I looked for the pressure that gives SrZrO3 (cubic perovskite) a band gap of 5.95 eV, allowing 0.01 eV either way. The calculations use PBE0@PBE in GPAW 26.7.0. I used structures relaxed with PBE as input for these calculations. The available runs cover 0, 2.5, 5 and 7.5 GPa and nothing in between.

I start at 2.5 GPa and get 5.91 eV. The value is too low. With a single run I cannot tell the direction, so I make a second run at 7.5 GPa, which gives 5.98 eV. From a straight line through the last two runs I expect the target near 5.4 GPa, so I go to 5 GPa, the closest available. The result is 5.95 eV. That is close enough, so no further runs were needed.